For La2AlFeO6 (Fm-3m), the pressure is sought at which the volume per atom equals 11.15 Å³, within 0.02 Å³. Calculations with r2SCAN, carried out in VASP, provide the answer. Calculations can be performed only at the following settings: 0, 2.5, 5 and 7.5 GPa.

The first run, at 0 GPa, gives 11.42 Å³.
The next run uses 2.5 GPa and gives 11.28 Å³. This setting was chosen because the value so far was too high, and pressure lowers the volume per atom.
Drawing a straight line through the two most recent results, one expects the target at roughly 4.8 GPa. At 5 GPa, the nearest setting to this, the value is 11.15 Å³.
This result agrees with the target of 11.15 Å³ within the tolerance, and the search ends after three runs.